Screening crystals that contain molybdenum for a target minimum direct gap

We are looking for a crystal among 10 crystals that contain molybdenum whose minimum direct gap is 2.039 eV, to within 0.030 eV. Each candidate is calculated with HSE06@PBE in GPAW, one after the other. We did not relax the structures with the same method. They had been relaxed with r2SCAN+rVV10 before these calculations.

For each candidate we already know the mean atomic mass, as shown below.

```
candidate    structure  mean atomic mass (u)
W2MoS6            P3m1                    73
MoTeSe          P6_3mc                   101
Mo2Te3Se          P3m1                   109
W2Mo2Te5Se3       P3m1                   120
WMoSe4           P-6m2                    99
WMoO6           Pmn2_1                    47
Mo4Te4Se3S          Cm                    97
MoTe4Br            P-1                   114
MoTe2         P6_3/mmc                   117
WMoS4            P-6m2                    68
```

Within crystals that contain molybdenum, earlier results link a higher mean atomic mass to a smaller minimum direct gap in most cases. This relation shapes the choice of candidates. The search begins with MoTe2, with a minimum direct gap of 1.407 eV. The result is below the target, which points to a crystal with a lower mean atomic mass. Next is WMoSe4 (99 u), giving 1.775 eV. Too low. We therefore moved to a lower mean atomic mass and took Mo4Te4Se3S, with 97 u. It yields 1.365 eV. This is a step away from the target. Mo4Te4Se3S does not follow the rule of thumb, so the mean atomic mass cannot be the whole story. Since the value is too low, we picked W2MoS6, which has a lower mean atomic mass of 73 u. The result is 2.050 eV. This crystal meets the target within the tolerance, so no further candidates were needed after four runs.